# Finding the biaxial strain in the (0001) plane that gives Si4PbC5 (R3m) the wanted volume per atom

Question: at which biaxial strain in the (0001) plane does Si4PbC5 (R3m) reach a volume per atom of 11.69 Å³, to within 0.04 Å³? The answer comes from PET-OMat-S calculations run in UPET 0.3.1. Runs exist for -3.6, -2.4, -1.2 and 0 % and for no other settings.

We start at 0 %, which gives 11.94 Å³.

The value so far is too high. Since stretching a crystal usually gives it more volume, the next setting to try is −1.2 %, which gives 11.69 Å³. It is within the tolerance, so the search is done after two runs.